The question here is at which share of Se replaced by O the mean nearest-neighbour distance of CaSe (rock salt) reaches 2.726 Å, within 0.030 Å. I answered it with PBEsol calculations in VASP. The calculations can only be done at 0, 25, 50, 75 and 100 %.

At 0 %, the first run gives 2.938 Å. A value above the target at the end of the range leaves only one direction open. The run with 25 % comes next and gives 2.843 Å. A linear estimate from the last two runs puts the target near 56 %. The closest setting I can use is 50 %. The result there is 2.724 Å. This value is close enough to 2.726 Å. No further runs are needed.